Finding the thickness of a film with (110) faces that gives ZnTe (zinc blende) the wanted ionisation energy

We look for the thickness of a film with (110) faces at which ZnTe (zinc blende) has an ionisation energy of 5.26 eV, within 0.01 eV, and run PBE+D3(BJ) calculations in GPAW to find it. We relax the crystal structures with PBE before these calculations. We pick the answer from 4.4, 6.6, 8.7 and 10.9 Å, because those are the only settings we can run.

At 8.7 Å, the first calculation yields 5.24 eV. The value is too low. With only one run we cannot tell the direction, so a second run at 4.4 Å follows and gives 5.42 eV.

The runs at 4.4 Å and 8.7 Å enclose the target, so we pick 6.6 Å between them and obtain 5.27 eV. The result falls within the tolerance, and we stop after three runs.